This entry looks for the pressure at which SrMnSn (P4/nmm) has a lattice parameter c of 7.7453 Å, within 0.0060 Å. The runs use CHGNet 0.3.0 in the chgnet package. No setting other than 0, 0.5, 1, 1.5 and 2 GPa is open for a run.

At 0 GPa, the first result is 7.7859 Å.

The last result was too high. The choice of the next setting follows from the fact that pressure usually shortens the lattice parameters. That setting is 0.5 GPa. It yields 7.7485 Å.

This is within the tolerance of the target. The search ends.